# Pressure needed for a chosen mean nearest-neighbour distance in Sr2H2BrCl (P4mm)

Question: at which pressure does the mean nearest-neighbour distance of Sr2H2BrCl (P4mm) reach 2.52 Å, within 0.01 Å? We answer this with PET-OMAD-S calculations in UPET. Only the settings 0, 4, 8, 12 and 16 GPa are available for runs.

The search begins at 8 GPa, with a result of 2.55 Å. The last result is too high. The relevant physics is that pressure usually brings the atoms closer together. 16 GPa lies on the side this suggests. Its result is 2.47 Å.

From a linear estimate, the target lies at about 11.0 GPa. We pick 12 GPa, the nearest available setting, and get 2.51 Å. This value is close enough to the target of 2.52 Å. The search took three runs.